**Finding the isotropic strain that gives ZrO2 (P4_2/nmc) a chosen minimum direct gap**

We want to find the isotropic strain at which ZrO2 (P4_2/nmc) has a minimum direct gap of 4.22 eV, give or take 0.01 eV. To get there we run PBE calculations in the unnamed plane-wave code. Keep in mind that runs are possible only at -2.74, -1.88, -1.14, -0.57, 0, +1.28 and +2.75 %, and at no other setting.

At 0 %, our first calculation comes out at 4.13 eV. The result is too low, and we need a second point to know which way to move. At +1.28 % we get 4.07 eV. A straight line through the last two runs reaches the target at about -1.92 %. The nearest setting we can use is -1.88 %, and it gives 4.22 eV. This one is on target: -1.88 % gives 4.22 eV. In all, we needed three runs.

Every run mentioned so far appears in the table below, earliest first.

| strain (%) | minimum direct gap (eV) |
|---|---|
| 0 | 4.13 |
| 1.28 | 4.07 |
| -1.88 | 4.22 |